At which strain along [0001] under uniaxial stress does the volume per atom of MoN (NiAs type) reach 9.79 Å³ within 0.01 Å³? Determined by calculations with PBEsol in VASP 6.6.1. Runs are possible only at 0, +0.75, +1.5 and +2.25 %.

Starting at +2.25 %, the result is 9.90 Å³. The value so far is too high. Since stretching a crystal usually gives it more volume, the next setting is +1.5 %, which gives 9.86 Å³.

A straight line through the last two runs reaches the target at about +0.19 %. The nearest available setting, 0 %, gives 9.79 Å³. That matches 9.79 Å³ within tolerance, and the search stops here, after three runs.